**Finding the biaxial strain in the (001) plane at which NiPt5Si2Ge2 (Cm) reaches a set mean nearest-neighbour distance**

Question: at which biaxial strain in the (001) plane does the mean nearest-neighbour distance of NiPt5Si2Ge2 (Cm) reach 2.4666 Å, within 0.0009 Å? I answer it with SevenNet-l3i5 calculations in SevenNet 0.13.0. My calculations are restricted to -3, -2, -1 and 0 %, so the answer has to come from those runs.

At -2 % the first run gives 2.4606 Å. Stretching a crystal usually moves its atoms apart. With the current value too low, that points me to -1 %, and the run there gives 2.4671 Å. That is inside the tolerance, and I need no further runs.